The task is to find the share of Cd replaced by Zn that gives CdTe (wurtzite) a band gap of 1.35 eV, to within 0.03 eV. The runs use PBE in SIESTA 5.4.2. The geometries come from an earlier relaxation with PBEsol. Calculations are available only at the following settings: 0, 12.5, 50, 75 and 100 %.

A first calculation at 100 % yields 1.56 eV. Starting at an extreme setting gave a value above the target. The remaining candidates therefore all lie on one side, and 75 % is tried next. The result is 1.33 eV. Here the result meets the tolerance, and the search ends. Interpolating between the runs puts the exact value of 1.35 eV at about 77.2 %.